Finding the strain along [110] under uniaxial stress that gives PbTiO3 (P4mm) the wanted volume per atom

Goal: the strain along [110] under uniaxial stress that brings the volume per atom of PbTiO3 (P4mm) to 12.665 Å³, within 0.006 Å³. Each run is a calculation with PBEsol in VASP 6.6.1. The setup allows runs at -0.75, 0, +0.75 and +1.5 %, with no settings in between or beyond these.

At 0 % the result is 12.585 Å³. This is below the target. To see how the value responds, I run at +1.5 % as well and get 12.534 Å³. That moved away from the target. Going the other way, to -0.75 %, gives 12.662 Å³. With this result inside the tolerance, the search is complete after three runs.